We're looking among 12 crystals of space group R3m for one with a band gap of 0.703 eV, to within 0.050 eV. We work through them one by one, using PBEsol in the unnamed code. Let's start from what we have: the formation energy of every candidate, known from earlier calculations.

| candidate | formation energy (eV/atom) |
|---|---|
| MgPb3Te2Se2 | −0.5734 |
| Si3C | 0.2602 |
| GaInGeO4 | −1.4443 |
| AlGa4N5 | −0.7522 |
| TiZn3NiSiO8 | −1.9387 |
| Ga4InAs5 | −0.2719 |
| AlGa4Sb5 | −0.1187 |
| Mg2ZnCd2Te5 | −0.5494 |
| GaBP2 | −0.1631 |
| Zn2Cd3Te5 | −0.3718 |
| TiWMoC2 | −0.2834 |
| ZnSnN2 | 0.0520 |

Earlier results for crystals of space group R3m show that those with a higher formation energy mostly have a smaller band gap. We can use that to guide the choice. The first candidate is Si3C, which gives 0.000 eV. Too low. Next is Mg2ZnCd2Te5, whose formation energy is lower at −0.5494 eV/atom, and it gives 1.042 eV. Fitting a straight line through the last two results, we'd want a formation energy of roughly −0.2860 eV/atom. TiWMoC2 comes closest among the rest at −0.2834 eV/atom. It gives 0.000 eV. The linear estimate from the last two results says formation energy should be about −0.4629 eV/atom. We take Zn2Cd3Te5, with −0.3718 eV/atom, the closest left, and get 0.686 eV. This one meets the target of 0.703 eV within the tolerance, which makes it the crystal we were after.